**Search among crystals of three elements for a given density of states near the Fermi level**

Among 11 crystals of three elements, we look for one with a density of states near the Fermi level of 0.285 states/eV per atom, to within 0.010 states/eV per atom. Candidates are calculated one after another with PBE+D3 in GPAW.

For each candidate, the mean nearest-neighbour distance is already available from previous calculations:

```
candidate  structure  mean nearest-neighbour distance (Å)
Al4PN3          P3m1                                 1.95
LiMg2Ga      Heusler                                 2.87
InAgAu3         P3m1                                 2.73
Li2CdPb      Heusler                                 2.93
Li2InPb      Heusler                                 2.97
InAuO           Cmme                                 2.16
GaCuS2          P3m1                                 2.26
LiMg2Tl      Heusler                                 3.00
LiMg2Zn      Heusler                                 2.83
In4PN3          P3m1                                 2.21
Ga4PN3          P3m1                                 2.03
```

Within crystals of three elements, earlier results show that candidates with a larger mean nearest-neighbour distance mostly have a higher density of states near the Fermi level. The next candidate is chosen accordingly.

1. For InAuO, the first candidate, the calculated density of states near the Fermi level is 0.074 states/eV per atom.
2. To raise the result, LiMg2Ga is taken next, with a larger mean nearest-neighbour distance of 2.87 Å. It gives 0.279 states/eV per atom.

The tolerance is met, and the search ends with this crystal.